Finding the biaxial strain in the (100) plane at which Ti2VC3 (Immm) reaches a target in-plane stress

We determine at what biaxial strain in the (100) plane the in-plane stress of Ti2VC3 (Immm) comes to 1.96 GPa within a tolerance of 0.50 GPa. The calculations are carried out with GFN1-xTB in tblite. The setup permits computations at -1, -0.5, +0.5 and +1 %, and no further settings are included in the series.

At +1 %, the starting point of the search, the result is 4.46 GPa. As the current result is too high and more stretching needs more tensile stress, the search continues on the side this indicates, with −0.5 %. That run gives −2.35 GPa. Drawing a straight line through the two most recent results, we estimate that the target is reached near +0.45 %. We therefore run at +0.5 %, the closest available setting, and obtain 2.26 GPa. The target of 1.96 GPa is thus met within the tolerance, which concludes the search.

All calculations made in the course of this search appear in the table below, in the order in which they were run.

| strain (%) | in-plane stress (GPa) |
|---|---|
| 1 | 4.46 |
| −0.5 | −2.35 |
| 0.5 | 2.26 |